# Finding the biaxial strain in the (0001) plane that gives NaYSe2 (R-3m) the right elastic constant C33

To settle which biaxial strain in the (0001) plane yields an elastic constant C33 of 60.75 GPa for NaYSe2 (R-3m), within 0.40 GPa, a series of PBEsol calculations was run in Quantum ESPRESSO. Because runs can only be performed at -2.4, -1.6, -0.8 and 0 %, the question comes down to choosing among these settings.

Starting at 0 %, the calculation returns 58.33 GPa. The search began at the edge of the range, where the result turned out too low. That narrowed the options to settings on one side only, and the following run, with -0.8 %, gives 60.95 GPa.

The result sits close enough to the target to count as a hit, and the search finishes after two runs. Judging by interpolation between the runs, exactly 60.75 GPa lies at around -0.739 %.